The question addressed here is at which thickness of a film with (110) faces the work function of MnNi2 (I4/mmm) comes to 4.431 eV, allowing a deviation of 0.002 eV. Calculations with PBE, run in Quantum ESPRESSO 7.5, are used to answer it. The settings available for runs are 3.7, 5.6, 7.5 and 9.3 Å, and each run uses exactly one of them.

A first calculation at 3.7 Å returns 4.555 eV. The search began at one end of the settings, where the result turned out too high. Only one direction was left open after that, and the following run, at 5.6 Å, gave 4.518 eV. That step moved toward the target without reaching it. Going further in the same direction, the run at 7.5 Å gives 4.438 eV. The last step went in the right direction but not far enough, so the next run is made further on, at 9.3 Å, and gives 4.432 eV. As this lies within the tolerance of the target, the search ended at this point.